Search over pressure for a chosen volume per atom in In2Au (antifluorite)

Runs with PET-OMat-S in UPET 0.3.1 are used to find the pressure at which In2Au (antifluorite) has a volume per atom of 23.27 Å³, to within 0.10 Å³. Calculations are available only at the following settings: 0, 2, 4 and 8 GPa.

The search begins at 2 GPa, which gives 23.70 Å³.

As the result to date is too high, and because pressure lowers the volume per atom, the search moves to 4 GPa. This gives 23.23 Å³. The run at 4 GPa gives 23.23 Å³, which lies within the tolerance. The search ends here, after two runs.